**Determination of the biaxial strain in the (0001) plane that sets the volume per atom of Nd2O3 (P-3m1)**

At which biaxial strain in the (0001) plane does the volume per atom of Nd2O3 (P-3m1) come to 14.56 Å³, to within 0.02 Å³? Calculations with PBEsol in VASP are used to find out. Calculations are available only at the following settings: 0, +0.5, +1 and +1.5 %.

At 0 %, the calculated value is 14.43 Å³. Stretching a crystal usually gives it more volume, and the value so far is too low. The next run accordingly uses +1 % and yields 14.55 Å³. The result is within the tolerance, so no further runs are needed. Total: two runs.